The task is to find, among 16 crystals of four elements, one with a minimum direct gap of 0.886 eV (within 0.200 eV). Candidates are calculated one by one using LDA in SIESTA 5.4.2. The structures come from an earlier relaxation with r2SCAN.

The table below gives the mean atomic mass of each candidate, which is known beforehand.

```
candidate,structure,mean atomic mass (u)
AlGaSbP,P3m1,62.4
Sr3Zr2HfO9,P4/mmm,51.2
Ca3BBr3N2,R32,44.3
Sc2AlBN4,Pm,23.0
Zn2Cd2SeS3,P3m1,66.3
CdPbTeSe,R3m,131.5
KNa2AsO4,I-42m,28.0
Na2TaNbO6,R-3,41.6
ZrTiPb2O6,P4mm,64.9
Sr2ZrSnO6,Fm-3m,48.1
Al2Ga2SiO8,Cm,26.9
BaSrBi2O6,Cm,73.9
AlGa6As5P2,R3m,63.0
BaAl2B2O7,R32,27.1
Ba2TaGaO6,Fm-3m,62.1
Zn2Hg2SeS3,P3m1,88.4
```

The choice is guided by earlier results for crystals of four elements. There, crystals with a higher mean atomic mass mostly had a smaller minimum direct gap.

We start with Na2TaNbO6 and get 2.236 eV. That is above the target. A crystal with a higher mean atomic mass should help, so Zn2Cd2SeS3 (66.3 u) is next, giving 1.145 eV. The linear estimate is a mean atomic mass of about 72.2 u. BaSrBi2O6, whose mean atomic mass is 73.9 u, comes nearest and gives 0.963 eV. This crystal meets the target, and we stop.